To find which of 11 crystals of space group I4/mmm that contain carbon reached a density of 11.4 g/cm³, within 0.3 g/cm³, candidates were calculated singly with PBE in CP2K 2026.2. The table gives the mean atomic mass of each candidate, known in advance.

| candidate | mean atomic mass (u) |
|---|---|
| Ti5C2N3 | 31 |
| ZrHf4C5 | 87 |
| Ti2NbCN2 | 38 |
| Ti2VCN2 | 31 |
| Sc2BC2 | 25 |
| Ta3Nb2C5 | 79 |
| Sc2GaC2 | 37 |
| CaC2 | 21 |
| LaNi2B2C | 48 |
| Sc2AlC2 | 28 |
| Ta4NbC5 | 88 |

This rule held for crystals of space group I4/mmm that contain carbon in earlier results: those with a higher mean atomic mass mostly had a higher density. It shaped the order of the search.

The first candidate was Sc2BC2, with a density of 3.5 g/cm³.

With the result too low, the next pick was Ta3Nb2C5, whose mean atomic mass was higher at 79 u. It gave 11.7 g/cm³.

This was the crystal in question, since its value lay within the tolerance of the target.